Matching a target surface energy within a set of films with (110) faces

Which of 13 films with (110) faces has a surface energy of 0.521 J/m² (tolerance 0.070 J/m²)? Candidates are evaluated sequentially with r2SCAN in VASP 6.6.1. Earlier calculations give the mean nearest-neighbour distance of each candidate:

```
candidate      crystal structure    film  mean nearest-neighbour distance (Å)
ZrHfSi2(110)              P4/mmm  10.6 Å                                 2.65
CdGeP2(110)                I-42d   4.0 Å                                 2.30
GaAs(110)            zinc blende  22.0 Å                                 2.44
HfTiNbC3(110)               I4mm   4.5 Å                                 2.15
ScAlN2(110)               P4/mmm  19.3 Å                                 2.11
HgS(110)             zinc blende  16.6 Å                                 2.50
TiRu2Sn(110)             Heusler   4.4 Å                                 2.50
PdSn4(110)                  Ccce   8.6 Å                                 2.70
W6C5(110)                   C2/m   4.4 Å                                 2.02
BP(110)              zinc blende  19.2 Å                                 1.94
TiO2(110)               P4_2/mnm   6.5 Å                                 1.85
CuSi2N3(110)              Cmc2_1   4.7 Å                                 1.71
In2Ge(110)          antifluorite   7.2 Å                                 2.91
```

Previous results for films with (110) faces establish a tendency for the surface energy to be lower where the mean nearest-neighbour distance is larger. The search makes use of this. The search starts with ZrHfSi2(110): 1.080 J/m². Since the result is too high, the next candidate has a larger mean nearest-neighbour distance. In2Ge(110), with 2.91 Å, gives 0.410 J/m². The last value lies below the target. Moving to a smaller mean nearest-neighbour distance, PdSn4(110) (2.70 Å) is calculated, and 0.522 J/m² is obtained. This is the crystal that was sought, and the search ends.